We look for a crystal with an electronic permittivity of 4.2, give or take 0.2, among 12 crystals of space group R3m. The calculations use PBEsol in VASP and are done for one candidate at a time.

We start from known values. The band gap of each candidate has been calculated before, and the table shows the results.

```
candidate	band gap (eV)
Li3NbTe3Se	1.5
GaAsO3	2.6
ZnBeSe2	2.2
TaCu3Se3S	1.6
ScAl2GaN4	1.3
VCu3Se3S	0.8
NaNbO3	2.2
AlBP2	0.4
AgCSN	2.1
VGa3O7	3.3
NbCu3Se3S	1.4
LiCSN	4.3
```

We can be guided by a trend seen before in crystals of space group R3m: those with a larger band gap mostly have a lower electronic permittivity. A calculation for NbCu3Se3S comes first and yields 7.6. This is too high, so we turn to a crystal with a larger band gap: VGa3O7, with 3.3 eV. It gives 4.2. We have found the crystal we were looking for, which ends the search.